Target: a mean nearest-neighbour distance of 2.909 Å for Sc4GaIn (P-6m2), within 0.002 Å, to be reached by adjusting the share of Sc replaced by Zr. Runs use MACE-MPA-0 in MACE 0.3.16. Calculations are available at 0, 25, 50, 75 and 100 % and at no other settings.

Run one is at 50 % and gives 2.914 Å. Too high, with no direction known from one run. Second run at 100 %: 2.899 Å.

By a straight line through the last two points, the target lies at about 67 %. The run at 75 %, the closest setting available, gives 2.908 Å. Target reached within the tolerance after three runs, so no further runs are needed.